# Finding the pressure that gives Cd4Te2SeS (Pm) a chosen lattice parameter c

For Cd4Te2SeS (Pm), we look for the pressure that gives a lattice parameter c of 7.74 Å, accepting a deviation of 0.01 Å. The runs are done with VASP 6.6.1 at the PBE level. The runs can only be carried out at the following settings: 0, 0.5, 1 and 2 GPa.

At 0 GPa, the first calculation gives 7.77 Å. Known from physics: pressure usually shortens the lattice parameters. With the current value too high, the search moves to 0.5 GPa and obtains 7.73 Å. The result is within the tolerance, which completes the search. In total we made two runs.